The aim here is to identify, among 10 crystals of space group I4/mmm that contain carbon, a crystal whose elastic constant C11 equals 494.27 GPa within 10.00 GPa. Candidates are calculated one after another with PBEsol in VASP 6.6.1. The candidates, together with their formation energies from earlier calculations, are listed below.

| candidate | formation energy (eV/atom) |
|---|---|
| HfTi2C3 | −0.90 |
| Hf3C2N | −1.40 |
| Hf4CN2 | −1.46 |
| HfTi2CN2 | −1.58 |
| LaNi2B2C | −0.47 |
| HfNb2CN2 | −1.20 |
| Ti3C2N | −1.29 |
| LaC2 | −0.14 |
| Zr2TiC3 | −0.85 |
| Zr3C2N | −1.31 |

In earlier results for crystals of space group I4/mmm that contain carbon, the formation energy and the elastic constant C11 mostly move in opposite directions, those with a higher formation energy having a lower elastic constant C11. This serves as a guide to the choice.

The first calculation, for HfNb2CN2, gives an elastic constant C11 of 517.11 GPa. Being too high, this value points to a crystal with a higher formation energy. Zr2TiC3, with −0.85 eV/atom, is calculated next and gives 464.04 GPa. A straight line through the last two results places the target at a formation energy of about −1.05 eV/atom. Of the remaining candidates, HfTi2C3 comes closest, with −0.90 eV/atom, and gives 498.56 GPa. The result matches the target of 494.27 GPa, so this crystal is the one sought.